**Tuning the strain normal to the plane of Si (Ia-3) by biaxial strain in the (001) plane**

Runs with SCC-DFTB in DFTB+ 25.1 search for the biaxial strain in the (001) plane that brings the strain normal to the plane of Si (Ia-3) to -0.567 %, within 0.100 %. The available settings are -2, -1, +1 and +2 %, and nothing in between can be run.

At +2 %, the first result is -1.053 %. So far the result is too low, and a crystal that is stretched in a plane usually gets thinner across it. That points to +1 %, which gives -0.535 %. Here the search ends, since the result is within the tolerance.